### Search among crystals of two elements for a crystal with a prescribed extinction coefficient at 589 nm

It was to be determined which of 12 crystals of two elements has an extinction coefficient at 589 nm of 3.37 within 0.10. Candidates were calculated one after the other using VASP at the r2SCAN level.

For each candidate, the band gap was determined in earlier calculations. These values are listed in the following table.

```
candidate    structure  band gap (eV)
BeS           P4_2/mnm           3.76
MgO          rock salt           5.73
AlAs          wurtzite           2.11
ZrN          rock salt           0.00
LiO           P4_2/mnm           3.74
SiC        zinc blende           1.72
TiS2             Fd-3m           0.00
Nb5Si3        P6_3/mcm           0.00
IrSi              Pnma           0.00
WO2               Pbca           0.00
GaN        zinc blende           2.12
Au3Sn             Imm2           0.00
```

Among crystals of two elements, a larger band gap has mostly been found together with a lower extinction coefficient at 589 nm in earlier results. The choice of the next candidate is guided by this. The search was started with AlAs. Its extinction coefficient at 589 nm was found to be 0.00. A result below the target was obtained, so ZrN was selected, having a smaller band gap of 0.00 eV. The calculation gave 3.32. This crystal meets the tolerance and is recorded as the result of the search, which required two runs.